The question was which of 14 crystals that contain copper has a net spin moment per atom of 0.67 μB, within 0.04 μB. The net spin moment per atom had to be calculated with PBEsol in VASP for one candidate at a time. The following table gives the mean nearest-neighbour distance of the candidates, taken from earlier calculations.

| candidate | mean nearest-neighbour distance (Å) |
|---|---|
| Al5Co2NiCu2 (P4mm) | 2.475 |
| CoCu2 (fluorite) | 2.347 |
| MgZn2CuO4 (Cm) | 1.951 |
| MnCu2Sn (Ama2) | 2.594 |
| VFeCu2Sb2 (P4mm) | 2.633 |
| KMnCuS2 (I-4m2) | 2.574 |
| FeCuSi2 (Pmn2_1) | 2.286 |
| Ni2CuRu (R3m) | 2.475 |
| Co5CuAg2 (P3m1) | 2.478 |
| ZnCuSn4O10 (Amm2) | 2.006 |
| CoCu3Pt3 (Imm2) | 2.500 |
| CoCuRePb (F-43m) | 2.667 |
| Mg14MnCuO16 (P4/mmm) | 2.083 |
| Cu3O4 (Fd-3m) | 1.930 |

To choose the next candidate, I relied on earlier results for crystals that contain copper: those with a larger mean nearest-neighbour distance mostly show a larger net spin moment per atom. The first calculation, for FeCuSi2, gave 0.23 μB. The result being too low, the next candidate was VFeCu2Sb2, which has a larger mean nearest-neighbour distance (2.633 Å). It gave 0.74 μB. On a straight line through the two latest results, the target corresponds to a mean nearest-neighbour distance of about 2.585 Å. Among the remaining crystals, MnCu2Sn is closest at 2.594 Å. It gave 0.66 μB. The search can stop here, as this crystal matches the target value, 0.67 μB.